The aim here is to find the biaxial strain in the (001) plane at which the band gap of Na2HgO2 (I4/mmm) comes to 1.597 eV, within 0.010 eV. Each step is a PBEsol calculation run in Quantum ESPRESSO 7.5. Since calculations could be done at -4.5, -3, -1.5 and 0 % only, the question must be answered among these values.

The first run, at 0 %, gives 1.755 eV. The first run used a setting at the end of the available range, and its result was too high. Only settings on one side therefore remain, and the next to try is -1.5 %, which gives 1.683 eV. The linear estimate from the last two runs is about -3.3 %. The nearest setting we can use is -3 %, giving 1.604 eV. We stop here, since 1.604 eV at -3 % lies within the tolerance. This took three runs.